This section records a search among 10 films that contain sulfur for one with a surface energy of 0.51 J/m², within 0.02 J/m². Each candidate was calculated in turn with PET-OMAD-S in UPET.

For each candidate, the mean nearest-neighbour distance is already known from earlier calculations. I collect these values in the following table.

| candidate | crystal structure | film | mean nearest-neighbour distance (Å) |
|---|---|---|---|
| Ba2SO(11-20) | P3m1 | 9.2 Å | 2.581 |
| ReMoTe2S2(110) | Imm2 | 10.0 Å | 2.458 |
| GaCuSeS(010) | Cc | 7.8 Å | 2.263 |
| GeSnTeS(11-20) | R3m | 8.2 Å | 2.582 |
| PbSnS2(010) | Amm2 | 8.1 Å | 2.620 |
| Cd2HgSeS2(11-20) | P3m1 | 6.4 Å | 2.496 |
| ZnS(10-10) | P6_3mc | 7.8 Å | 2.211 |
| Al2CS(11-20) | R3m | 5.2 Å | 1.993 |
| Zn5TeSe2S2(100) | Imm2 | 6.0 Å | 2.359 |
| Sc2SeS2(100) | I-4m2 | 7.6 Å | 2.459 |

I relied on a trend seen in earlier results for films that contain sulfur: where the mean nearest-neighbour distance is larger, the surface energy mostly falls.

I started with GeSnTeS(11-20), which gives 0.27 J/m².

Too low, so I looked for a smaller mean nearest-neighbour distance and took ReMoTe2S2(110) (2.458 Å). The result is 0.59 J/m².

A straight line through the last two results puts the target at a mean nearest-neighbour distance of about 2.489 Å. Of the remaining candidates, Cd2HgSeS2(11-20) comes closest (2.496 Å), and it gives 0.35 J/m².

The result lies below the target, so the next candidate was Sc2SeS2(100), with a smaller mean nearest-neighbour distance of 2.459 Å. Its result is 0.48 J/m².

After four runs, the search ends without a match. From the results so far and the rule that guided the search, I expected the wanted crystal to have a mean nearest-neighbour distance between 2.458 Å and 2.459 Å, but none of the untried candidates falls in that range. The closest result was that of Sc2SeS2(100), at 0.48 J/m².